We run VASP 6.6.1 with PBE at several values of the pressure until the change in volume per atom of InCoNi (P6_3/mmc) lies within 0.400 % of -8.586 %. Runs are possible only at 4, 8, 12 and 16 GPa, and the search therefore stays within this set.

The first run, at 8 GPa, gives -5.179 %. We are above the target and do not yet know the direction, so we probe 12 GPa. The result is -7.343 %. The last two runs define a line that meets the target at roughly 14.3 GPa. We take the nearest setting, 16 GPa, and get -9.297 %. No setting meets the tolerance. The results for 12 GPa and 16 GPa, which are neighbours, bracket the target of -8.586 %. We report 16 GPa, with -9.297 %, as the closest, and linear interpolation places the target near 14.5 GPa.